This section looks for the biaxial strain in the (001) plane that gives MgHgS2 (P-4m2) an in-plane stress of 0.88 GPa, allowing a tolerance of 0.10 GPa. The calculations were carried out with LDA in Quantum ESPRESSO. Only a fixed set of settings was available for the calculations, namely -2, -1, +1 and +2 %, so the answer has to be one of these.

I started at −1 %, which gives −0.49 GPa.

It is known that more stretching needs more tensile stress. As the result up to this point was too low, this pointed towards +2 %, which gave 0.91 GPa.

As this falls within the tolerance, no further runs were needed.

An interpolation between the runs suggests that exactly 0.88 GPa corresponds to about +1.94 %.